The question here is which of 11 crystals of space group F-43m has a maximum zone-centre phonon frequency without LO shift of 1046.0 cm⁻¹, within 20.0 cm⁻¹. The maximum zone-centre phonon frequency without LO shift is calculated with PBEsol in the unnamed plane-wave code, for one candidate at a time.

Previous calculations have already established the bulk modulus of the candidates, and these values are listed here.

| candidate | bulk modulus (GPa) |
|---|---|
| TiTaIrMo | 254 |
| TiCu4Ir | 206 |
| SiPb6O8 | 36 |
| TiTaRuW | 248 |
| LiScCo4Se8 | 82 |
| NbWMo2 | 267 |
| Mg4HfSiO8 | 156 |
| AlCuWMo | 209 |
| ZrSiO4 | 107 |
| Cu4AgSn | 131 |
| TiAlCuPt | 180 |

Earlier results for crystals of space group F-43m show that those with a higher bulk modulus mostly have a lower maximum zone-centre phonon frequency without LO shift. This guides the choice among the candidates.

1. The search starts with Mg4HfSiO8, and the result is 830.4 cm⁻¹.
2. Being too low, this points towards a lower bulk modulus. The candidate ZrSiO4, with a bulk modulus of 107 GPa, gives 1045.2 cm⁻¹.

The value lies within the tolerance, so this is the crystal the search was meant to find.